## Finding the biaxial strain in its plane that gives BN (single layer) its desired maximum zone-centre phonon frequency without LO shift

At which biaxial strain in its plane does the maximum zone-centre phonon frequency without LO shift of BN (single layer) reach 1364.62 cm⁻¹, within 8.00 cm⁻¹? Calculations with PBEsol in GPAW are used to answer this question. Within this study, a crystal can be computed at 0, +0.75, +1.5 and +3 % only.

Starting at +1.5 % gives a value of 1283.91 cm⁻¹. The value falls short of the target. Since one point alone gives no direction, a further run follows at +0.75 %, yielding 1324.70 cm⁻¹. The two latest results, joined by a straight line, suggest about +0.02 %. At 0 %, the closest available value, the calculation gives 1366.39 cm⁻¹. With this result inside the tolerance, the search is complete after three runs.